The question addressed here is which of 12 crystals that contain copper reaches a Fermi velocity of 4.424 ×10⁵ m/s, allowing a deviation of 0.400 ×10⁵ m/s. Candidates were calculated singly with LAK in VASP. Before these calculations, all structures were relaxed with r2SCAN.

For every candidate, the mean atomic mass is known beforehand and given below.

| candidate | structure | mean atomic mass (u) |
|---|---|---|
| CuRu3 | Pmm2 | 91.7 |
| ZrCu | CsCl type | 77.4 |
| Cu2AuSn | Heusler | 110.7 |
| CuPtMo2 | Pmm2 | 112.6 |
| AlCuO2 | P3m1 | 30.6 |
| CuF | zinc blende | 41.3 |
| Zr3Cu | Cu3Au type | 84.3 |
| Nb2AlCu | Pmmm | 69.1 |
| Cu2SnSb | Cmmm | 91.9 |
| SrCuO2 | P4/mmm | 45.8 |
| Sc3Cu | Cu3Au type | 49.6 |
| In2CuAg | Pmm2 | 100.3 |

Earlier results for crystals that contain copper show that those with a higher mean atomic mass mostly have a higher Fermi velocity. This tendency guides the choice of the next candidate.

1. The value obtained for Sc3Cu, the starting candidate, is 1.353 ×10⁵ m/s.
2. As the result falls short of the target, the search moves to a higher mean atomic mass. The next candidate, Nb2AlCu (69.1 u), yields 4.293 ×10⁵ m/s.

This crystal meets the target within the tolerance and is the one sought.